We want to find the shear strain between [1-100] and [0001] that brings the lattice thermal conductivity at 300 K of Al2BAs3 (P3m1) to 27.8 W/(m K), within 0.1 W/(m K). The lattice thermal conductivity at 300 K is calculated with PBEsol, using GPAW 26.7.0. Only the settings 0, +1.2, +2.4 and +3.6 % can be used for the calculations.

A first run at 0 % gives 29.4 W/(m K). The starting setting sat at the edge of what is available, and the value it produced is too high. That leaves only settings on one side. Running +2.4 % next gives 28.4 W/(m K). A straight line through the last two runs reaches the target at about +3.8 %. The nearest available setting is +3.6 %, which gives 27.8 W/(m K). This is within the tolerance, so the search ends here after three runs.